Minimum direct gap among crystals of space group Pmm2

We looked for a crystal among 11 crystals of space group Pmm2 whose minimum direct gap is 1.98 eV, with a tolerance of 0.10 eV. Each candidate was calculated in turn with HSE06@PBE in GPAW 26.7.0. The structures we used were relaxed beforehand with a different method, r2SCAN.

Here is the mean atomic mass of each candidate, which is known before the search starts.

```
candidate    mean atomic mass (u)
Mg2Zn2Te3S                   74.3
Cs2TaNbO6                    63.6
Rb2TaNbO6                    54.1
Na2TaNbO6                    41.6
Zr2AlAgO6                    41.3
Mg2Hg2Te3S                  108.1
K2TaNbO6                     44.8
CaSn2PbO6                    58.1
LaNbPb2O6                    74.2
Li2TaNbO6                    38.4
Mg2ZnHgTe3S                  91.2
```

Previous results for crystals of space group Pmm2 suggest that the mean atomic mass and the minimum direct gap tend to move in opposite directions: a higher mean atomic mass mostly means a smaller minimum direct gap. We let this guide our choice.

For Cs2TaNbO6, our first candidate, we get a minimum direct gap of 4.28 eV. Since this is too high, the next candidate should have a higher mean atomic mass. We chose Mg2Hg2Te3S (108.1 u) and got 1.14 eV. Following a straight line through the last two points, the target should be at a mean atomic mass of roughly 96.2 u. Mg2ZnHgTe3S (91.2 u) is the closest remaining candidate, and it gives 1.41 eV. The value is below the target, so we picked Mg2Zn2Te3S, which has a lower mean atomic mass (74.3 u). Its result is 2.01 eV. This matches 1.98 eV within the tolerance, so the search is over.